The density of Al2GaIn3N6 (P3m1) depends on the biaxial strain in the (10-10) plane. Which biaxial strain in the (10-10) plane gives 5.793 g/cm³, within 0.007 g/cm³? PBEsol calculations in VASP 6.6.1 are used to find out. Runs are available only at 0, +0.5, +1 and +1.5 %.

The search starts at +1 %. The result is 5.773 g/cm³.

Current value: too low. It is known that stretching a crystal usually lowers its density. That points to +0.5 %, which gives 5.807 g/cm³.

No setting meets the target. The target of 5.793 g/cm³ lies between the results for +0.5 % and +1 %, but neither is within the tolerance. The closest is +0.5 %, with 5.807 g/cm³. A straight line between the two results reaches 5.793 g/cm³ at about +0.71 %.